### Tuning the volume per atom of Sc2AlGaO6 (P-6m2) by strain along [0001] under uniaxial stress

This search concerned the strain along [0001] under uniaxial stress needed for Sc2AlGaO6 (P-6m2) to reach a volume per atom of 10.611 Å³, within 0.007 Å³. The volume per atom was calculated with PBEsol, using VASP. Runs were possible at -1.6, -0.8, 0, +0.8 and +1.6 % and at no intermediate or further settings.

The search began at 0 %, which gave 10.672 Å³.
The value so far was too high. Since stretching a crystal usually gives it more volume, the next run used -1.6 %, which gave 10.610 Å³.
That value was close enough to 10.611 Å³, and no further runs were made. In total the search took two runs.